I want the mean nearest-neighbour distance of MgPbTeSe (P3m1) to come to 2.6990 Å, within 0.0050 Å, and I search for the pressure that achieves this with PBEsol calculations in Quantum ESPRESSO. For this exercise, runs are possible at 0, 1.5, 3 and 4.5 GPa only.

I begin with 4.5 GPa, which yields 2.6704 Å.

The value so far is too low. Since pressure usually brings the atoms closer together, I know which side to search on, and I try 3 GPa next. It gives 2.6960 Å. This is within the tolerance of the target, so I stop here after two runs.